**Selecting among crystals of space group P3m1 that contain phosphorus by minimum direct gap**

The runs below search 9 crystals of space group P3m1 that contain phosphorus for one with a minimum direct gap of 3.57 eV, within 0.10 eV. Candidates are taken in turn, and each is calculated with PBE0@PBE in GPAW. The crystal structures used here had already been relaxed with PBEsol before these calculations were run.

Each candidate's mean atomic mass was already known, and these values are collected below.

```
candidate  mean atomic mass (u)
Al3AsP2                      36
Al3As2P                      44
In3AsP2                      80
Al2AsP                       40
AlTlAsP                      84
Mg3SbP                       45
B3AsP2                       28
AlGa2AsP2                    51
Ga3AsP2                      58
```

For crystals of space group P3m1 that contain phosphorus, earlier results show that the mean atomic mass and the minimum direct gap mostly move in opposite directions, with a higher mean atomic mass usually meaning a smaller minimum direct gap. This pattern guided which candidates were tried.

The search starts with Ga3AsP2, whose minimum direct gap comes out at 2.81 eV. That result is too low, so the next candidate is a crystal with a lower mean atomic mass: Al3As2P, whose mean atomic mass is 44 u. It gives 3.57 eV. This crystal is the one that was looked for, and the search stopped here.